At which strain along [001] under uniaxial stress does the density of EuIn2Si2 (P4mm) come to 5.37 g/cm³? The tolerance is 0.01 g/cm³. To answer this, I ran PBEsol calculations in VASP. Results can be computed for -2.4, -1.2, 0, +1.2 and +2.4 %, but not for any other setting.

At 0 %, the first run gives 5.33 g/cm³.

So far the result is too low. Since stretching a crystal usually lowers its density, the next setting should be -2.4 %. The run with -2.4 % gives 5.40 g/cm³.

The last two runs define a straight line. This line reaches the target at roughly -1.4 %. The run at the nearest setting, -1.2 %, gives 5.36 g/cm³.

The search ends here. The setting -1.2 % gives 5.36 g/cm³, which meets the target.